For InBSb2 (P3m1), the volume per atom is to be brought to 28.5 Å³, within 0.3 Å³, by varying the share of B replaced by Ga. Calculations with PET-OMAD-S in UPET 0.3.1 supply the values. No setting other than 0, 25, 50, 75 and 100 % is available for a run.

Starting at 75 %, the calculation returns 29.9 Å³.
The result lies above the target. To learn which way to move, a second run is made at 50 %. It gives 28.3 Å³.
The search ends here, after two runs. The result is within the tolerance.